### Finding the biaxial strain in the (001) plane that gives LiFeS2 (P-3m1) a target volume per atom

The question is at which biaxial strain in the (001) plane the volume per atom of LiFeS2 (P-3m1) reaches 14.7 Å³, within 0.1 Å³. This is answered by calculations with PET-OMat-S in UPET 0.3.1. Apart from -1.5, 0, +1.5 and +3 %, no settings are accessible to the runs.

The initial run was done at 0 % and yields 14.2 Å³.

The value so far is too low. Since stretching a crystal usually gives it more volume, the next run uses +3 %, which gives 14.7 Å³.

This falls within the tolerance, so the search is complete after two runs.